For NaNbO3 (R-3), the biaxial strain in the (0001) plane is sought at which the band gap comes to 6.36 eV, within 0.01 eV. Each run is a calculation with PBE0 in the unnamed code. These calculations start from structures that had already been relaxed with r2SCAN. The set of settings at which calculations were possible is limited to -2, -1, 0, +1 and +2 %.

Calculated at -2 %, the value is 6.52 eV. A value that is too high at an extreme setting leaves only one direction open. Accordingly, -1 % was examined next, and it gave 6.49 eV. Since the last step fell short, the next run proceeds further in the same direction, to 0 %. It gives 6.43 eV. A linear estimate from the last two runs places the target near +1.2 %. The closest setting that can be used is +1 %, and there the value is 6.36 eV. The target is thus reached within the tolerance, and the search ends here.